For Bi2Te2Se (R-3m), the strain along [1-100] under uniaxial stress yielding a band gap of 0.624 eV to within 0.007 eV is sought. DD-r2SCANH calculations with VASP 6.6.1 are used for this purpose. The crystal structures had been relaxed beforehand with HSE06+D3. Calculations were restricted to -1.5, -0.75, 0, +0.75 and +1.5 %.

The search is started at +1.5 %, where 0.567 eV is obtained.

The value from the first run at an extreme setting was found to be too low, which left settings on one side only. 0 % was taken next and gave 0.658 eV.

A linear estimate from the last two runs places the target near +0.56 %, so the closest available setting, +0.75 %, is used next and yields 0.619 eV.

The result falls within the tolerance, and the search was terminated at this point.